### Screening crystals of space group P6_3/mmc for a target density

This entry follows a search through 12 crystals of space group P6_3/mmc for a density of 9.0 g/cm³, within 0.4 g/cm³. Each candidate is calculated in turn with r2SCAN+rVV10, using the unnamed code.

The table below gives the known mean atomic mass of each candidate.

\begin{tabular}{lr}
\hline
candidate & mean atomic mass (u) \\
\hline
Ru3Mo & 99.79 \\
Ba3BPO3 & 62.72 \\
TaB2 & 67.52 \\
VB2 & 24.19 \\
CaClF & 31.51 \\
MoTe2 & 117.05 \\
Al3Rh & 45.96 \\
Cu3Ge & 65.82 \\
Ta2Al3Ni & 83.59 \\
Hf2InN & 121.45 \\
VS2 & 38.35 \\
BN & 12.41 \\
\hline
\end{tabular}

For crystals of space group P6_3/mmc, earlier results point to a rule: a higher mean atomic mass usually means a higher density. That guides the choice of candidates.

1. A first calculation for BN gives a density of 2.3 g/cm³.
2. Too low. We move to a higher mean atomic mass and try Ta2Al3Ni (83.59 u), which gives 9.6 g/cm³.
3. The last two results, joined by a straight line, point to a mean atomic mass near 77.74 u. Of the remaining crystals, TaB2 fits best (67.52 u). Its result is 11.6 g/cm³.
4. The rule of thumb fails for TaB2, whose result is further from the target. So the mean atomic mass alone isn't enough, and the search continues. Since that is too high, we pick VS2, whose mean atomic mass is lower at 38.35 u. Its result is 3.6 g/cm³.
5. Going by a linear estimate through the last two results, the target needs a mean atomic mass of about 58.04 u. Next is Ba3BPO3, closest at 62.72 u, which gives 4.7 g/cm³.
6. Since that is too low, we pick Cu3Ge, whose mean atomic mass is higher at 65.82 u. Its result is 8.9 g/cm³.

This is the crystal the search was after, found after six runs.